**Adjusting biaxial strain in the (001) plane to reach a chosen mean nearest-neighbour distance in MgZn2CdO4 (Pm)**

Goal: a mean nearest-neighbour distance of 2.0271 Å (tolerance 0.0009 Å) for MgZn2CdO4 (Pm), by adjusting the biaxial strain in the (001) plane. Method: SevenNet-l3i5 in SevenNet 0.13.0. Only the settings -1.6, -0.8, 0, +0.8 and +1.6 % are open to me for calculations.

Starting point: 0 %, result 2.0228 Å.

The value so far is too low. Since stretching a crystal usually moves its atoms apart, I moved to +1.6 %, which gave 2.0325 Å.

The linear estimate from the two latest runs is +0.71 %. Taking the nearest setting, +0.8 %, I obtained 2.0275 Å.

The result lies within the tolerance of the target, so no further runs are needed.

All of the runs above are summarized in the following table, in chronological order.

```
strain (%)	mean nearest-neighbour distance (Å)
0	2.0228
1.6	2.0325
0.8	2.0275
```